The pressure is sought at which Al4O5 (Cmcm) has a density of 3.37 g/cm³, to within 0.01 g/cm³. The density is calculated with PBEsol using the unnamed plane-wave code. Runs can be performed at 0, 2.5, 5, 7.5 and 10 GPa, and at no other setting.

The first run, at 2.5 GPa, gives 3.43 g/cm³. It is known that pressure raises the density. As the value was too high, the search moved to 0 GPa, and the result was 3.37 g/cm³. The result agrees with the target of 3.37 g/cm³ within the tolerance, so no further runs were made.